The objective was a band gap of 1.397 eV, within 0.090 eV, from one of 10 crystals that contain sulfur. Candidates were calculated one after another in VASP 6.6.1 with rev-vdW-DF2. The geometries used were taken from prior relaxations with PBEsol. The table below gives the known mean atomic mass for every candidate.

```
candidate,structure,mean atomic mass (u)
Cr3Ag2TeS6,P-62m,57.6
AlGaS3,Cm,38.6
AlGaSeS2,Cm,48.0
ZnS,wurtzite,48.7
HfWS4,P-4m2,81.8
Pb2TeS,P4/mmm,143.5
AlMo4S8,F-43m,51.3
Nb2S5,Pmmn,49.4
ZnS,P6_3mc,48.7
Al2S3,Cc,30.0
```

The candidates were ordered using a trend found in earlier results for crystals that contain sulfur: those with a higher mean atomic mass mostly had a smaller band gap. The initial candidate, Nb2S5, yielded a band gap of 0.535 eV. The value was below the target. Al2S3 followed, with a lower mean atomic mass of 30.0 u, and yielded 2.908 eV. The last two results, joined by a straight line, indicated a mean atomic mass of roughly 42.4 u. The next candidate was AlGaS3 (38.6 u), giving 1.356 eV. This crystal fulfilled the target, 1.397 eV, and the search ended after three runs.